For Ti (hcp), we search for the biaxial strain in the (10-10) plane that gives a density of 4.59 g/cm³, within 0.01 g/cm³. Each run uses PET-MAD-S 1.6 in UPET. The workflow accepts only -2.4, -1.2, 0, +1.2 and +2.4 % as settings, so the answer has to come from this list.

We start at 0 % and get 4.56 g/cm³. The current value is too low. Physics tells us that stretching a crystal usually lowers its density. On that basis we pick -2.4 % next and get 4.65 g/cm³.

A straight line through the last two points meets the target at roughly -0.8 %. At -1.2 %, the nearest setting, we get 4.60 g/cm³. The result falls within the tolerance, and we stop after three runs.

Here are all of these runs in one table, in the order we ran them.

```
strain (%)  density (g/cm³)
0                      4.56
-2.4                   4.65
-1.2                   4.60
```